**Determination of the biaxial strain in the (110) plane at which CoCu2SnSe4 (I-42m) attains a specified maximum atomic spin moment**

Which biaxial strain in the (110) plane gives CoCu2SnSe4 (I-42m) a maximum atomic spin moment of 1.848 μB, to a tolerance of 0.004 μB? Runs with PBEsol in VASP settle the question. Results can be obtained at -1.2, 0, +1.2 and +2.4 % and at no other setting.

A first run at 0 % gives 1.802 μB. With the value too low and only one run available, the direction is unknown, and a second run at +2.4 % returns 1.845 μB. That result lies within the tolerance, and the search is complete.